This search asks which share of Se replaced by S gives MgSe (rock salt) a band gap of 1.852 eV, to within 0.020 eV. Each step is an AM05 calculation in ABINIT. The atomic positions and cell shapes are relaxed beforehand with PBEsol. Only the settings 0, 25, 50 and 100 % are available for calculation.

A first calculation at 0 % yields 1.799 eV. No setting lies past the first one, and that first run gives a value that is too low. The search therefore turns to the remaining side and tries 25 %, which produces 1.920 eV. No setting meets the target. The neighbours 0 % and 25 % bracket 1.852 eV, but both miss it by more than the tolerance allows. Of the two, 0 % comes closest with 1.799 eV, and a straight line between them crosses the target near 11 %.